Among 9 films that contain arsenic, one is sought whose electron affinity lies within 0.02 eV of 3.84 eV. Candidates are calculated one after the other, using BLYP in SIESTA. All calculations start from structures that had been relaxed with PBE.

The table lists the band gap of each candidate, taken from earlier calculations.

| candidate | crystal structure | film | band gap (eV) |
|---|---|---|---|
| As2Te3(100) | C2/m | 13.9 Å | 0.58 |
| B4AsPN2(11-20) | R3m | 5.9 Å | 0.96 |
| Ga3SbAs2(100) | I-4m2 | 8.4 Å | 0.65 |
| Ga2InAsP2(100) | Imm2 | 4.0 Å | 1.82 |
| LaAsO3(001) | P2_1/m | 12.1 Å | 2.71 |
| In2AsP(110) | – | 8 Å, As at the surface | 1.09 |
| Ga2InSb2As(11-20) | P3m1 | 8.8 Å | 0.74 |
| Ga5Sb2As2P(100) | Imm2 | 4.2 Å | 1.34 |
| Al2Ga3AsP4(11-20) | R3m | 7.9 Å | 1.41 |

Earlier results for films that contain arsenic show that a larger band gap mostly goes with a smaller electron affinity. This guides the choice of candidates. The first run is for Ga2InSb2As(11-20). Its electron affinity is 3.59 eV. This is too low. A crystal with a smaller band gap is next: As2Te3(100), with 0.58 eV. It gives 3.84 eV. The search ends with this crystal, after two runs. Its result is within the tolerance.